I search for the biaxial strain in the (0001) plane that gives MoSnS4 (P-6m2) a volume per atom of 19.6 Å³ (tolerance 0.1 Å³), calculating with rev-vdW-DF2 in VASP 6.6.1. Runs are possible at -2.4, -1.2, 0, +1.2 and +2.4 % only, so I have to work with those points.

Run 1, at 0 %, gives 20.0 Å³. The last result is too high, and stretching a crystal usually gives it more volume. I therefore chose -1.2 % as the next setting. Result: 19.6 Å³. That is within the tolerance, so I stop here after two runs.